Finding the thickness of a film with (11-20) faces that gives ScAlN2 (P3m1) a chosen surface energy

Using Quantum ESPRESSO with PBEsol, we search for the thickness of a film with (11-20) faces giving ScAlN2 (P3m1) a surface energy of 1.607 J/m², within 0.008 J/m². Any run has to use one of 5, 6.7, 8.3 and 10 Å.

Starting at 5 Å, the calculation yields 1.740 J/m².

Starting from an extreme setting left just one direction open once the first value proved too high. Next in line is 8.3 Å, which yields 1.587 J/m².

Next comes 6.7 Å, between 5 Å and 8.3 Å, where the target lies. It gives 1.608 J/m².

That is close enough to the target of 1.607 J/m², and the search stops here.